Using GPAW 26.7.0 at the PBE level, I search for the pressure that brings the mean nearest-neighbour distance of Ta (bcc) to 2.8239 Å, with a tolerance of 0.0030 Å. Only the settings 0, 4, 8, 12 and 16 GPa could be computed, so the answer has to be chosen from among them.

A first calculation at 0 GPa results in 2.8769 Å.

At this point my result was too high. It is known that pressure usually brings the atoms closer together, so the next setting I chose was 4 GPa, and it yielded 2.8578 Å.

Following a straight line through the last two runs, the target should lie near 11.1 GPa. The nearest available setting, 12 GPa, gives 2.8235 Å.

The result agrees with 2.8239 Å within the tolerance, which concluded the search. In total I made three runs.